At which pressure does the density of Ba2TiSnO6 (Fm-3m) reach 6.653 g/cm³, within 0.020 g/cm³? We answered this with calculations using PET-OMat-S in UPET 0.3.1. Calculations are available only at 0, 2, 4, 6 and 8 GPa, so the answer is limited to these settings.

At 0 GPa, the starting point, the result is 6.419 g/cm³. It is known that pressure raises the density. As the value so far is too low, the search turned to 2 GPa, where the result was 6.505 g/cm³. From a straight line through the two latest points, the target should lie at about 5.4 GPa. The closest setting, 6 GPa, gives 6.667 g/cm³. This lies within the tolerance around the target of 6.653 g/cm³, so the search ends after three runs.